Search among 11 crystals of space group Pm that contain phosphorus for a minimum direct gap of 0.47 eV within 0.04 eV, calculating one candidate at a time with PBE in VASP. Mean nearest-neighbour distance for each candidate, from earlier calculations:

```
candidate      mean nearest-neighbour distance (Å)
TaV2PO10                                      1.69
Al3BP2N2                                      1.87
Ga2In4AsP5                                    2.48
AlGa2TlP4                                     2.41
AlGaIn2As2P2                                  2.47
AlGa3In4As2P6                                 2.46
Al10SbAsP8                                    2.40
AlIn3AsP3                                     2.49
Al4PN3                                        1.96
Al3InAs2P2                                    2.45
Ta2NbPO10                                     1.78
```

In earlier results for crystals of space group Pm that contain phosphorus, the minimum direct gap is mostly smaller when the mean nearest-neighbour distance is larger. This is used to pick candidates.

1. Al3BP2N2 first: 0.75 eV.
2. To bring the result down, Al4PN3 was tried, having a larger mean nearest-neighbour distance of 1.96 Å. It gives 0.52 eV.
3. The result is too high, so Al10SbAsP8 follows, its mean nearest-neighbour distance larger at 2.40 Å. Result 0.45 eV.

It is within tolerance, so this is the crystal sought.